**Selection by work function from films with (101) faces**

The search covers 10 films with (101) faces. Work function is calculated successively with PBEsol in the unnamed code until a value within 0.1 eV of 3.9 eV is found.

Table: mean nearest-neighbour distance per candidate, from earlier calculations.

\begin{tabular}{lrrr}
\hline
candidate & crystal structure & film & mean nearest-neighbour distance (Å) \\
\hline
FeNi(101) & P4/mmm & 10.1 Å & 2.446 \\
NbNiGe2(101) & P4/nmm & 10.1 Å & 2.476 \\
Nb8Ru(101) & I4/mmm & 6.1 Å & 2.606 \\
V4W3(101) & I4/mmm & 9.1 Å & 2.530 \\
Ta10Si3Pb2(101) & – & 10 Å, Pb at the surface & 2.600 \\
V2AlFe3(101) & P4/mmm & 10.8 Å & 2.349 \\
Th2Al(101) & I4/mcm & 11.2 Å & 3.029 \\
InBi(101) & P4/nmm & 10.4 Å & 3.080 \\
Th2Ag(101) & I4/mcm & 4.5 Å & 3.048 \\
CoIrMo2(101) & – & 8 Å, Ir at the surface & 2.568 \\
\hline
\end{tabular}

In earlier results for films with (101) faces, mean nearest-neighbour distance and work function mostly move in opposite directions: a larger mean nearest-neighbour distance means a smaller work function. This informs which candidate is tried.

Th2Ag(101) is calculated first. Result: 3.4 eV. The value is too low. Th2Al(101), whose mean nearest-neighbour distance is smaller at 3.029 Å, is calculated next and gives 3.3 eV. Th2Al(101) does not follow the rule of thumb: its result lies further from the target. Mean nearest-neighbour distance alone does not determine the outcome. Since the value is below the target, Nb8Ru(101) is chosen for its smaller mean nearest-neighbour distance (2.606 Å). Result: 3.7 eV. Fitting a straight line to the last two points gives a mean nearest-neighbour distance of about 2.395 Å. V2AlFe3(101), at 2.349 Å, is the nearest match left. It yields 3.9 eV. This is the crystal being searched for, and the search ends.